### Germanium-doped crystals that contain nitrogen: a search on substitution energy

We look for a crystal among 12 germanium-doped crystals that contain nitrogen with a substitution energy of 2.622 eV. A deviation of up to 0.200 eV is accepted. Each candidate is calculated separately with SevenNet at the SevenNet-0 level.

The change in volume per atom of every candidate is already known from earlier calculations. Here they are.

```
candidate  crystal structure                                                              defect  change in volume (%)
Al2GaN3                   Cm                                          Ge-doped, cell of 36 atoms                   0.4
Si3N4                   P31c                                          Ge-doped, cell of 28 atoms                   1.5
Zr3Si3N8                  R3                                          Ge-doped, cell of 28 atoms                  -0.2
Al3B5N8                   Cm                                          Ge-doped, cell of 32 atoms                   0.2
Sc2InN3                P-3m1  Ge-doped, +3% biaxial strain in the (0001) plane, cell of 24 atoms                  -0.9
AlGa5N6                 P3m1                                          Ge-doped, cell of 48 atoms                   0.4
Mg2SiSnN4                I-4                                          Ge-doped, cell of 32 atoms                  -2.4
ScInN2                  R-3m  Ge-doped, −2% biaxial strain in the (0001) plane, cell of 28 atoms                  -0.7
Sc3InN4                 Cmmm                                          Ge-doped, cell of 32 atoms                   5.2
Ga4PN3                  P3m1                                          Ge-doped, cell of 32 atoms                   0.5
GaInN2                    Cm                                          Ge-doped, cell of 36 atoms                  -0.4
YSc2N3                 P-3m1                                          Ge-doped, cell of 24 atoms                   6.2
```

For germanium-doped crystals that contain nitrogen, earlier results link change in volume per atom and substitution energy. A larger change in volume per atom usually means a higher substitution energy. The choice follows that link.

The first candidate is Ge-doped Sc3InN4. Its substitution energy comes out as 5.215 eV. Above target. The next choice is Ge-doped Si3N4, with a smaller change in volume per atom of 1.5 %. Its result is 2.511 eV. This crystal meets the target of 2.622 eV within the tolerance. We stop here, after two runs.